This section determines the biaxial strain in the (110) plane that gives HfPtSi (half-Heusler) a volume per atom of 18.532 Å³, within 0.040 Å³, from MS2 calculations in GPAW 26.7.0. The available settings are limited to -1, 0, +1 and +2 %.

At 0 %, the first calculation yields 18.400 Å³. So far the result is too low. From physics, stretching a crystal usually gives it more volume. This points to +1 %, and the run gives 18.604 Å³. Between 0 % and +1 %, two adjacent settings, the result passes the target of 18.532 Å³, but neither run lands within the tolerance. We report +1 % as the closest, with 18.604 Å³. Linear interpolation places the target at about +0.6 %.